Goal: a Debye temperature of 216 K, within 10 K, among 10 crystals that contain tin. Method: PBEsol in the unnamed code, applied to one candidate after another. Each candidate's mean atomic mass is known in advance, as follows:

```
candidate     structure  mean atomic mass (u)
In2Ni3Sn          P-6m2                    87
Sn5PbTe6           C2/m                   131
Sn4TeSeS6           R3m                    73
GeSnO4           P2_1/c                    43
ZnSnAsP      I2_12_12_1                    72
Cu3Ag3Sn2         P-6m2                    94
MgTiZnSnO6           R3                    35
Ba3ZrSn2O9       P4/mmm                    59
Ni7Cu4PdSn4        Pmmm                    78
TiSnPb2O6         Fm-3m                    68
```

Among crystals that contain tin, a higher mean atomic mass mostly goes with a lower Debye temperature. Earlier results show this. It guides which candidate to try next.

The first candidate is GeSnO4. Its Debye temperature comes out as 628 K. Above the target, so we move to a higher mean atomic mass. Sn5PbTe6 (131 u) yields 218 K. This is the crystal we were looking for. Its result matches the target, 216 K.